Finding the strain along [0001] under uniaxial stress at which TiCoSi (P-62m) reaches a given volume per atom

Search for the strain along [0001] under uniaxial stress that brings the volume per atom of TiCoSi (P-62m) to 12.501 Å³, within 0.006 Å³, using PBEsol calculations in VASP. Only -1.5, -0.75, 0, +0.75 and +1.5 % can be run, and nothing else is available.

First run at 0 %: 12.562 Å³. -0.75 % next, because the value is too high and stretching a crystal usually gives it more volume. Result: 12.531 Å³. The last two runs, joined by a straight line, meet the target at roughly -1.48 %. Using -1.5 %, the nearest available, gives 12.503 Å³. That meets the target of 12.501 Å³ within tolerance. No further runs needed.

The table below gives every run, in the order carried out.

```
strain (%)  volume per atom (Å³)
0                         12.562
-0.75                     12.531
-1.5                      12.503
```